The biaxial strain in the (10-10) plane at which the mean nearest-neighbour distance of GaAs (wurtzite) reaches 2.4500 Å, within 0.0010 Å, is sought by calculations with PBEsol in the unnamed code. No settings other than -2, -1, 0, +1 and +2 % were considered in the runs.

The first calculation, at 0 %, results in 2.4471 Å. So far the value is too low. +1 % is tried next, since stretching a crystal usually moves its atoms apart. It gives 2.4507 Å. The target is thus met within the tolerance after two runs. For exactly 2.4500 Å, interpolation between the runs suggests a setting of about +0.81 %.